Searching among crystals of space group I4/mmm that contain silicon for a given electron–phonon coupling constant

One at a time, candidates from 13 crystals of space group I4/mmm that contain silicon are calculated with r2SCAN in the unnamed plane-wave code, until one shows an electron–phonon coupling constant of 0.082 within 0.010. The candidates and their Drude plasma energy, as found in earlier calculations, are as follows.

| candidate | Drude plasma energy (eV) |
|---|---|
| HfNi2Si2 | 5.5 |
| ZrRu2Si2 | 5.1 |
| HfRu2Si2 | 5.2 |
| HfCo2Si2 | 4.5 |
| ZrCo2Si2 | 4.4 |
| WSi2 | 2.7 |
| MoSi2 | 2.3 |
| ZrCu2Si2 | 2.9 |
| HfCu2Si2 | 3.2 |
| ZrNi2Si2 | 5.4 |
| VSi2 | 5.0 |
| Pt2Si | 7.4 |
| Cu3Si | 7.2 |

For crystals of space group I4/mmm that contain silicon, earlier results suggest that the electron–phonon coupling constant is mostly larger where the Drude plasma energy is higher. The choice of candidates follows this trend.

1. Starting with ZrCo2Si2, the electron–phonon coupling constant comes out at 0.212.
2. That is too high, so a crystal with a lower Drude plasma energy comes next: MoSi2, whose Drude plasma energy is 2.3 eV. It gives 0.077.

That matches the target of 0.082, and the search stops with this crystal.